Let us find, among 10 crystals of four elements, one whose Debye temperature is 277 K within 10 K. We calculate the candidates one by one with PET-OMat-S in UPET.

For each candidate, the volume per atom is known from earlier calculations and is shown in the table.

```
candidate,volume per atom (Å³)
Nb3Co6PtW3 (Cm),13.744
Ca3Ag3AsP2 (P-6),20.746
AlIn3Bi2As2 (Cm),32.851
MgPb2Te2Se (P-3m1),30.628
Ga2In3As3P2 (R3m),26.079
Li5MoP2N (P4/mmm),12.523
Ti2V2Si3Sn (Pm),15.493
ZrTiVC2 (R3m),12.608
Zr2Hf3CrN6 (P2/m),11.380
HfTiSi3Ge (Cm),15.829
```

Among crystals of four elements, a larger volume per atom has mostly gone with a lower Debye temperature in earlier results, which tells us where to look. The first candidate is Nb3Co6PtW3. Its Debye temperature comes out as 393 K. That's above the target. Next is Ca3Ag3AsP2, whose volume per atom is larger at 20.746 Å³, and it gives 327 K. Drawing a straight line through the last two points, we expect the target near a volume per atom of 26.051 Å³. The closest candidate left is Ga2In3As3P2, at 26.079 Å³. Its result is 275 K. This crystal fits the target, and the search is done.